# How the share of Ge replaced by Hf sets the lattice parameter a of SiGe2SnO8 (Imm2)

This section asks which share of Ge replaced by Hf gives SiGe2SnO8 (Imm2) a lattice parameter a of 6.583 Å, within 0.020 Å. Each run is a MACE-MPA-0 calculation in MACE. The calculations are limited to a fixed set of settings, namely 0, 25, 50, 75 and 100 %.

The first run, at 25 %, gives 6.391 Å. That falls short of the target, but with one point we cannot say which way to move. A run at 75 % gives 6.578 Å. This meets the tolerance, and the search ends here, having taken two runs in total.